The longitudinal speed of sound was to come to 7.395 km/s, within 0.100 km/s, for one of 12 crystals of three elements. The candidates were calculated singly with MACE-MPA-0 in MACE 0.3.16. The table below lists the known mean atomic mass of each candidate.

| candidate | structure | mean atomic mass (u) |
|---|---|---|
| Al2CuPt | P2/m | 78.15 |
| TiPt7Si8 | Pm | 102.38 |
| Ti3Cd2O8 | R-3m | 38.19 |
| MnFeB2 | Pmc2_1 | 33.10 |
| Ta2Cd2O7 | Fd-3m | 63.52 |
| Fe3Ni5Pt4 | Pmmm | 103.44 |
| Si5Ge2C3 | Cm | 32.17 |
| MoTe3O12 | Im-3m | 41.92 |
| ZrNb3O8 | Pmmm | 41.49 |
| NbMnP2 | P-3m1 | 52.45 |
| ScSb5O12 | R-3m | 46.99 |
| Fe2PdIr | P4/mmm | 102.58 |

Earlier results for crystals of three elements showed that those with a higher mean atomic mass mostly had a lower longitudinal speed of sound. This guided the choice of candidates.

ScSb5O12 came first and gave a longitudinal speed of sound of 5.093 km/s.

Being too low, the result pointed to a lower mean atomic mass. Si5Ge2C3 (32.17 u) was calculated next and gave 7.364 km/s.

The crystal sought had been found, after two runs.